The task is to find, among 14 crystals of space group P-3m1, one with a shear modulus of 99.59 GPa ± 5.00 GPa. Candidates are calculated one by one with MACE-MPA-0 in MACE.

The candidates and their mean nearest-neighbour distances from earlier calculations are listed in the table.

| candidate | mean nearest-neighbour distance (Å) |
|---|---|
| Ba3Ta2SnO9 | 2.20 |
| HfMoP2 | 2.50 |
| HgPt2Te3 | 2.70 |
| MoTe2O9 | 1.91 |
| Al2GaInO6 | 1.93 |
| Ba2SrZr3O9 | 2.29 |
| HfW3Mo2N6 | 2.19 |
| HfTa2CN2 | 2.20 |
| Y2PTe2Se | 2.85 |
| GdScO3 | 2.23 |
| K3IBr2 | 3.41 |
| Pb3SeS2 | 3.03 |
| La2SeO2 | 2.54 |
| NiRuBi2 | 2.74 |

Earlier results on crystals of space group P-3m1 give a trend. Where the mean nearest-neighbour distance is larger, the shear modulus is mostly lower. The choice of candidate follows it. NiRuBi2 goes first and gives 36.14 GPa. Since this falls short of the target, the search moves to a smaller mean nearest-neighbour distance. GdScO3 has 2.23 Å and gives 31.75 GPa. The rule of thumb fails for GdScO3, since the result moved away from the target. More than the mean nearest-neighbour distance plays a role. The search goes on. Since the result is below the target, Al2GaInO6 is chosen next for its smaller mean nearest-neighbour distance of 1.93 Å. Its result is 89.24 GPa. This is below the target. A candidate with a smaller mean nearest-neighbour distance is needed, and MoTe2O9 (1.91 Å) is chosen. It gives 102.71 GPa. This crystal meets the target of 99.59 GPa. The search stops here.